This search asks which share of Pb replaced by Sn gives CsPbF3 (cubic perovskite) a band gap of 3.106 eV, to within 0.070 eV. Each step is an HSE06@PBE calculation in GPAW. The atomic positions and cell shapes are relaxed beforehand with PBEsol. Only the settings 0, 25, 50, 75 and 100 % are available for calculation.

A first calculation at 75 % yields 2.476 eV. We are below the target but cannot yet tell which way to move, so the next run uses 100 % and returns 2.232 eV. A straight line through the last two runs reaches the target at about 10 %. The nearest available setting is 0 %, and it gives 3.690 eV.

Drawing a straight line through the two latest points puts the target near 40 %. At 50 %, the nearest setting we can use, the value is 2.756 eV. A linear estimate places the target around 31 %. We take the nearest setting, 25 %, and obtain 3.122 eV. The value falls inside the tolerance around the target, which ends the search after five runs.